The task: find the biaxial strain in the (0001) plane at which GaInN2 (P3m1) has a strain normal to the plane of −0.660 %, within 0.100 %. We calculate with MACE-MPA-0 in MACE 0.3.16. Runs are available at -2.4, -1.2, +1.2 and +2.4 % and at no other setting, so the answer must be one of these.

We begin at −2.4 %, which gives 1.227 %.

The last value is too high, and a crystal that is stretched in a plane usually gets thinner across it. So we step to −1.2 %, where the calculation returns 0.616 %.

The last two runs, joined by a straight line, put the target at about +1.3 %. We take +1.2 % as the nearest setting and find −0.626 %.

The result matches −0.660 % within the tolerance, which ends the search.